### Searching crystals that contain tin for a wanted volume per atom

There are 11 crystals that contain tin to choose from. We look for one with a volume per atom of 11.83 Å³, within 0.60 Å³. The volume per atom is calculated with SevenNet-l3i5 in SevenNet 0.13.0, one candidate at a time. For all candidates, the mean atomic mass is known in advance. It is listed below.

```
candidate      structure  mean atomic mass (u)
MgSnO2            P4/nmm                    44
CdSnP2             P-4m2                    73
TiSnS4              Imma                    49
Na6ZnAlSn             Cm                    39
Mg2SnO3             Immm                    36
Sn7Se5S2            C2/m                    92
Mg4Si2GeSnO12         P1                    27
AuSn2Sb2            C222                   136
SiGeSnO6              P2                    35
Ge3SnO8             C2/m                    39
ZrSnPb2O6             Cm                    72
```

Earlier data on crystals that contain tin help here. In these, the volume per atom is mostly larger where the mean atomic mass is higher. This tells us which candidate to try.

We start with SiGeSnO6. The result is 17.62 Å³.

This is too high. So we pick a crystal with a lower mean atomic mass: Mg4Si2GeSnO12, with 27 u. It gives 12.35 Å³.

The search ends with Mg4Si2GeSnO12. Its value of 12.35 Å³ meets the target of 11.83 Å³. It took two runs.